Calculations with PBE in VASP 6.6.1 determine at which pressure the lattice parameter c of SiGe (C2/c) comes to 6.855 Å within 0.003 Å. The available settings are limited to 0, 0.5, 1, 1.5 and 2 GPa.

The first run, at 0 GPa, gives 6.869 Å.
The current value is too high. Since pressure usually shortens the lattice parameters, the next run uses 1 GPa and gives 6.839 Å.
From a straight line through the two most recent runs, the target lies at roughly 0.47 GPa. At 0.5 GPa, the closest available setting, we find 6.854 Å.
This value is within the tolerance, which ends the search.